# A target volume per atom among crystals of two elements

Task: find, among 9 crystals of two elements, a crystal whose volume per atom is 21.726 Å³ (tolerance 0.400 Å³). Method: MACE-MPA-0, program: MACE 0.3.16, one candidate per run.

The mean atomic mass is already known for each candidate and is listed below.

```
candidate	structure	mean atomic mass (u)
In2O3	Pbca	55.5
Ag2Hg	P6/mmm	138.8
MgO	P4_2/mnm	20.2
RhMo7	Amm2	96.8
Sc4O	Pm-3m	39.2
CO2	C2	14.7
PdBi	Cmc2_1	157.7
NiBi2	P31m	158.9
Co3Pt2	C2/m	113.4
```

Earlier results for crystals of two elements show that those with a higher mean atomic mass mostly have a larger volume per atom. This guides the choice of the next candidate.

The search begins with MgO, which gives 12.697 Å³.

The value is below the target. The next candidate, Co3Pt2, has a higher mean atomic mass of 113.4 u and yields 13.083 Å³.

Too low, so a higher mean atomic mass is chosen: PdBi, at 157.7 u. Result: 21.908 Å³.

This is the crystal that was looked for. The search took three runs.